# Picking a crystal from crystals of space group Imma that contain oxygen by its density

I looked for a crystal among 9 crystals of space group Imma that contain oxygen with a density of 5.151 g/cm³, give or take 0.070 g/cm³. Each candidate was calculated in turn with PBE in the unnamed code. This table gives the mean atomic mass of each candidate, known before the search.

\begin{tabular}{lr}
\hline
candidate & mean atomic mass (u) \\
\hline
MnZnNiO4 & 34.72 \\
GeSnO2 & 55.83 \\
La2ZrHfO7 & 59.96 \\
SrHfO3 & 62.82 \\
TiZnNiO4 & 33.71 \\
ScZnGaO4 & 34.87 \\
Co2RuO4 & 40.42 \\
CsNbWO6 & 56.18 \\
MgZnSnO4 & 38.91 \\
\hline
\end{tabular}

For crystals of space group Imma that contain oxygen, earlier results point to a pattern: a higher mean atomic mass usually comes with a higher density. That is what I went by here.

The search starts at GeSnO2, whose density is 5.390 g/cm³. That is too high, so next is a crystal with a lower mean atomic mass: Co2RuO4, with 40.42 u. It gives 6.581 g/cm³. Co2RuO4 did not follow the rule of thumb and moved away from the target, so mean atomic mass alone does not decide it. The search goes on. Since the result is above the target, I picked TiZnNiO4, with a lower mean atomic mass of 33.71 u. Its result is 5.169 g/cm³. This is the crystal I was looking for, so the search ends here.